We want to find, among 9 crystals with the half-Heusler structure, a crystal whose band gap is 0.256 eV, allowing 0.050 eV. The band gap is calculated for one candidate after another with LDA in FLEUR MaX-R8.1. The geometry of each crystal comes from an earlier relaxation with r2SCAN. The table below lists the known mean atomic mass of each candidate.

```
candidate  mean atomic mass (u)
YPdSb                       106
InCuGe                       84
YNiSb                        90
LiMgAs                       35
MgZnSi                       39
LiZnN                        29
InAuGe                      128
InAuPd                      139
LiZnP                        34
```

Earlier results for crystals with the half-Heusler structure show that those with a higher mean atomic mass mostly have a smaller band gap, and this guides the choice.

The search begins with LiMgAs, whose band gap turns out to be 1.291 eV.

Too high. The next candidate, InAuGe, has a higher mean atomic mass of 128 u and gives 0.000 eV.

The straight line through the two most recent results meets the target at a mean atomic mass near 110 u. So YPdSb is next, at 106 u, and it gives 0.239 eV.

This crystal satisfies the requirement, and we can stop after three runs.